### Selection of crystals of space group P-6m2 by density

For 11 crystals of space group P-6m2, the density is not yet known. The crystal that reaches 5.6 g/cm³, within 0.4 g/cm³, is located by calculating the candidates successively with LDA in GPAW.

As a guide, the table below gives the mean atomic mass, which is known for every candidate:

```
candidate,mean atomic mass (u)
Zn3BiAs2P,83.7
CaGeH4,19.5
HfMoN2,75.6
BaLiP,58.4
Pd3Ir,127.9
Os7Re,189.7
Y5GaN6,49.9
NbRuGe,88.9
MnRh3B2C2,51.2
WSnSe2S2,87.4
Al2CuIr,77.4
```

The selection is guided by a trend found earlier for crystals of space group P-6m2: those with a higher mean atomic mass tend to have a higher density.

The first candidate is Al2CuIr, for which the density comes out as 9.5 g/cm³.

A lower mean atomic mass is called for, as the last value was too high. For Y5GaN6, with a mean atomic mass of 49.9 u, the calculation gives 5.3 g/cm³.

This value agrees with the target of 5.6 g/cm³ within the tolerance, so this crystal is the one sought.